The aim is to find the biaxial strain in the (0001) plane at which the strain normal to the plane of Si (R-3) equals -0.476 %, within a tolerance of 0.060 %. The calculations use PBEsol in VASP. The set of settings at which calculations were possible is limited to -1, -0.5, +0.5 and +1 %.

A first run is made at -1 %, giving 0.631 %. At this stage the result is too high. It is known that a crystal that is stretched in a plane usually gets thinner across it, and the search therefore moves to -0.5 %. This setting gives 0.316 %.

The value approached the target without reaching it, so the setting is taken further, to +0.5 %, where the result is -0.295 %. A straight line through the preceding two runs meets the target at approximately +0.80 %. Since +1 % is the nearest setting available, the calculation is made there, giving -0.581 %. Between the adjacent settings +0.5 % and +1 % the result passes the target of -0.476 %, but neither lies within the tolerance. The nearest result is that of +1 %, namely -0.581 %. By linear interpolation, the target would be reached at about +0.82 %.